A search was made for the pressure that brought the lattice parameter a of BaSe (rock salt) to 6.533 Å, within 0.010 Å, using calculations with optB88-vdW in CP2K. Only the settings 0, 1.5, 3 and 6 GPa were accessible to the calculations.

A first calculation was carried out at 0 GPa and gave 6.680 Å. The current value was too high, and because pressure usually shortens the lattice parameters, the search turned to the side this implied. At 1.5 GPa the result was 6.600 Å. A straight line through the last two results reached the target at about 2.8 GPa. The nearest available setting was 3 GPa, which gave 6.530 Å. This value satisfied the tolerance set for the target, and the search finished after three runs in total.